Finding the share of Al replaced by Ga that gives LiAlO2 (P4_12_12) a chosen density

At what share of Al replaced by Ga does the density of LiAlO2 (P4_12_12) come to 2.6 g/cm³, within 0.1 g/cm³? To answer this, we carried out PBEsol calculations with SIESTA. The setting can take only the values 0, 25, 50, 75 and 100 %, and no other values were available for the calculations.

The search begins at 100 %, with a result of 4.0 g/cm³. Because the first run was made at an extreme setting and its value came out too high, the search can move in one direction only. With 75 %, the result is 3.6 g/cm³. The value approached the target without reaching it, so the next run is further along, at 25 %. This yields 2.9 g/cm³. The linear estimate based on the last two runs is about 4 %. At 0 %, the nearest setting available, the result is 2.6 g/cm³. With this, the target of 2.6 g/cm³ is met within the tolerance, and the search is finished after four runs.